Among 15 sheets that contain nickel, we seek an electron affinity of 5.662 eV, within 0.070 eV. Each trial is one rev-vdW-DF2 calculation in VASP 6.6.1.

From earlier calculations, the candidates have the following values of mean nearest-neighbour distance.

| candidate | form | mean nearest-neighbour distance (Å) |
|---|---|---|
| NiPtO4 | single layer | 1.923 |
| NiI2 | 2 layers | 2.722 |
| MnNiP2S6 | single layer | 2.142 |
| NiPO3 | single layer | 1.678 |
| NiPbI4 | single layer | 2.863 |
| NiSnBr6 | 2 layers | 2.555 |
| CoNiBr4 | single layer | 2.536 |
| TiNiCl6 | 2 layers | 2.354 |
| V2NiO6 | 2 layers | 1.729 |
| NiCl2 | 3 layers | 2.384 |
| MnNi2Cl6 | 2 layers | 2.404 |
| CdNi2Br6 | single layer | 2.567 |
| NiO2 | single layer | 1.875 |
| NiCl2O8 | single layer | 1.512 |
| Ni2BrCl3 | single layer | 2.408 |

Guide: in earlier results for sheets that contain nickel, the electron affinity is mostly smaller where the mean nearest-neighbour distance is larger.

Candidate 1 is NiSnBr6, which gives 5.471 eV.

The result is below the target, so we move to a smaller mean nearest-neighbour distance and take MnNi2Cl6, at 2.404 Å. Result: 5.802 eV.

Linear estimate from the last two results: a mean nearest-neighbour distance of about 2.468 Å. The closest remaining candidate is Ni2BrCl3, at 2.408 Å. It gives 5.646 eV.

This crystal meets the tolerance and ends the search.